I looked for a crystal with a band gap of 4.5 eV, within 0.1 eV, among 13 crystals that contain antimony, working through them one at a time with HSE06@PBE in GPAW. The geometries come from an earlier relaxation with PBEsol, not from these calculations. The mean atomic mass, which did not need calculating, is given for each candidate in the table below.

```
candidate          mean atomic mass (u)
Hf2Sb2O7 (Fd-3m)                     65
Al4Ga4Sb7As (R3m)                    82
AlSb (wurtzite)                      74
Al2InSbP2 (I-4m2)                    59
AlSbO4 (P3_121)                      35
ZnSb (Pbca)                          94
Al2SbAs (P3m1)                       63
LiSbS2 (R-3m)                        48
Al4Sb3P (P-4m2)                      63
Al3GaSb4 (I-42m)                     80
Na2SbPN4 (I-4)                       32
B8Sb4AsP3 (I-4m2)                    46
NaSbO3 (R-3)                         39
```

The choice was guided by earlier results for crystals that contain antimony, where those with a higher mean atomic mass mostly have a smaller band gap.

1. My first choice was Al2InSbP2, and its band gap turned out to be 1.6 eV.
2. Being too low, the result pointed to a crystal with a lower mean atomic mass. That was AlSbO4, at 35 u, with a result of 4.5 eV.

That matches 4.5 eV, so this crystal is the one the search was after.